For HfTiAg (I4mm), the goal is an in-plane stress of −1.0 GPa, with a tolerance of 0.2 GPa. The setting to vary is the biaxial strain in the (100) plane, and each run is a PET-MAD-S 1.6 calculation in UPET. The available runs cover -1, -0.5, +0.5 and +1 % and nothing in between.

At +0.5 %, the first calculation yields 0.9 GPa. It is known that more stretching needs more tensile stress. With the current value too high, the search moves to −1 % and obtains −1.8 GPa.

The last two results, joined by a straight line, suggest about −0.56 %. At −0.5 %, the nearest setting on offer, the value is −0.9 GPa. This result falls inside the tolerance, and the search stops here.